Searching over the strain along [010] under uniaxial stress to reach a target volume per atom for MgGe2SnSb4 (Cm)

We searched for the strain along [010] under uniaxial stress at which MgGe2SnSb4 (Cm) had a volume per atom of 26.812 Å³, allowing a deviation of 0.050 Å³. All runs used MACE-MPA-0 in MACE. We restricted ourselves to -3, -1.5, 0, +1.5 and +3 %, because no calculations could be carried out at any other setting.

As a starting point we chose 0 %. The result was 26.569 Å³. At this point the value was too low. We knew that stretching a crystal usually gives it more volume, so we chose +3 % as the next setting, on the side that this pointed to. It gave 27.112 Å³.

From the last two points, a straight line gave about +1.3 % for the target. The nearest available setting was +1.5 %. It gave 26.841 Å³. That result fell within the tolerance of the target, and we ended the search after three runs.

To review the procedure, the table below shows every run in the order in which it was performed.

```json
[
  {"strain (%)": 0, "volume per atom (Å³)": 26.569},
  {"strain (%)": 3, "volume per atom (Å³)": 27.112},
  {"strain (%)": 1.5, "volume per atom (Å³)": 26.841}
]
```